# Finding a given density of states near the Fermi level among films that contain silicon

Goal: a density of states near the Fermi level of 0.389 states/eV per atom, within 0.020 states/eV per atom, among 8 films that contain silicon. Method PBE, program Quantum ESPRESSO 7.5, one crystal per run. Known values of mean nearest-neighbour distance from previous calculations, per candidate:

| candidate | crystal structure | film | mean nearest-neighbour distance (Å) |
|---|---|---|---|
| MoSi3C4(11-20) | P3m1 | 4.7 Å | 1.8392 |
| SiC(001) | rock salt | 16.2 Å | 2.0150 |
| HfTiSi2(010) | Pmc2_1 | 15.4 Å | 2.5234 |
| ZrTiSi2(010) | Pmc2_1 | 10.4 Å | 2.5250 |
| TiSiN2(11-20) | R-3m | 4.2 Å | 1.9782 |
| Pt2Si(101) | I4/mmm | 9.9 Å | 2.4179 |
| Zr3Ru2WSi3(010) | Amm2 | 11.9 Å | 2.5757 |
| ScZr3Si4(100) | Imm2 | 7.6 Å | 2.5724 |

The choice of candidates relies on earlier results for films that contain silicon, in which a larger mean nearest-neighbour distance has mostly come with a higher density of states near the Fermi level.

1. The first candidate, Pt2Si(101), gives 0.310 states/eV per atom.
2. To bring the result up, ZrTiSi2(010) is calculated next, with a larger mean nearest-neighbour distance of 2.5250 Å. It gives 0.744 states/eV per atom.
3. Linear estimate: mean nearest-neighbour distance about 2.4374 Å. Closest remaining candidate HfTiSi2(010) (2.5234 Å): 0.628 states/eV per atom.

After three runs, the search ends here. Judging by the results to date and the rule used to choose candidates, the mean nearest-neighbour distance of the wanted crystal should lie between 2.4179 Å and 2.5234 Å, but no remaining candidate has a mean nearest-neighbour distance in that interval. The nearest was Pt2Si(101), with 0.310 states/eV per atom.